Searching indium-doped crystals for a wanted substitution energy

Our task is to find, among 9 indium-doped crystals, a crystal whose substitution energy is −1.48 eV, within 0.20 eV. We use r2SCAN+D4 in the unnamed plane-wave code and calculate one candidate after another.

Here is the change in volume per atom for each candidate, as found in earlier calculations:

```json
[
  {"candidate": "SiS2", "crystal structure": "I-42d", "defect": "In-doped, cell of 48 atoms", "change in volume (%)": 1.30},
  {"candidate": "Zn3Cd2Se4S", "crystal structure": "R3m", "defect": "In-doped, cell of 40 atoms", "change in volume (%)": 0.96},
  {"candidate": "LiAl", "crystal structure": "Fd-3m", "defect": "In-doped, cell of 32 atoms", "change in volume (%)": 2.65},
  {"candidate": "Cs2TeCl6", "crystal structure": "Fm-3m", "defect": "In-doped, cell of 36 atoms", "change in volume (%)": -1.48},
  {"candidate": "SiC", "crystal structure": "P6_3mc", "defect": "In-doped, cell of 32 atoms", "change in volume (%)": 3.18},
  {"candidate": "Sr2Cu3O5", "crystal structure": "Cmmm", "defect": "In-doped, cell of 40 atoms", "change in volume (%)": 2.04},
  {"candidate": "AlGaBAs3", "crystal structure": "P3m1", "defect": "In-doped, cell of 54 atoms", "change in volume (%)": 0.99},
  {"candidate": "Zn7TeSe2S4", "crystal structure": "R3m", "defect": "In-doped, cell of 42 atoms", "change in volume (%)": 2.06},
  {"candidate": "ZnSiN2", "crystal structure": "Pna2_1", "defect": "In-doped, cell of 32 atoms", "change in volume (%)": 3.06}
]
```

Earlier results tell us something useful about indium-doped crystals: when the change in volume per atom is larger, the substitution energy is mostly higher as well. This guides which candidate we pick. First we calculate In-doped SiC and get a substitution energy of 4.54 eV. Too high. So we look for a smaller change in volume per atom and choose In-doped Cs2TeCl6, at −1.48 %. Its result is −1.56 eV. This crystal meets the target of −1.48 eV, so no more candidates need to be checked. In total the search took two runs.